### Finding the isotropic strain that gives YN (rock salt) a chosen band gap

For YN (rock salt), what isotropic strain gives a band gap of 0.26 eV within 0.01 eV? Calculations with PBEsol, done in the unnamed plane-wave code, will tell us. Runs were not possible at arbitrary settings. We could use -0.76, 0, +1.64, +1.9, +2.2 and +3.85 % and no others.

The first run, at +1.9 %, gives 0.18 eV. This is too low, and a single run does not tell us which way to go. So we make a second run, at +2.2 %, which gives 0.19 eV. From a linear estimate based on the last two runs, about +4.30 % should reach the target. The closest setting available is +3.85 %, giving 0.26 eV. This meets the target within the tolerance, and the search stops here. All together, three runs were made.